**Screening films with (100) faces that contain bromine for a given electron affinity**

The task is to find, among 9 films with (100) faces that contain bromine, one with an electron affinity within 0.10 eV of 5.02 eV. Each candidate requires a separate PBEsol calculation in GPAW 26.7.0. Known mean nearest-neighbour distance of the candidates (earlier calculations):

```
candidate         crystal structure    film  mean nearest-neighbour distance (Å)
Rb2CuBr2Cl2(100)               Cmce   8.1 Å                               2.6353
Cs3I2Br(100)                   Cmmm  12.6 Å                               3.7518
PbBrF(100)                   P4/nmm   4.1 Å                               2.5045
K5Br2Cl3(100)                  Immm   9.0 Å                               3.0489
Cd3Br4F2(100)                I4/mmm  11.9 Å                               2.3983
Cs5Br4Cl(100)                  I4/m  16.9 Å                               3.4725
CsAuBr3(100)                 I4/mmm   7.6 Å                               2.7113
PbBr2(100)                   rutile  17.6 Å                               2.9282
LiAlBr4(100)                   Cmmm  16.8 Å                               2.4542
```

For films with (100) faces that contain bromine, earlier results indicate that the electron affinity is mostly smaller where the mean nearest-neighbour distance is larger. The search uses this as a guide.

Calculation begins with PbBrF(100), which gives 3.44 eV.

Too low. Next: Cd3Br4F2(100), with a smaller mean nearest-neighbour distance (2.3983 Å). Result: 5.11 eV.

This crystal is the one sought, and the search ends after two runs.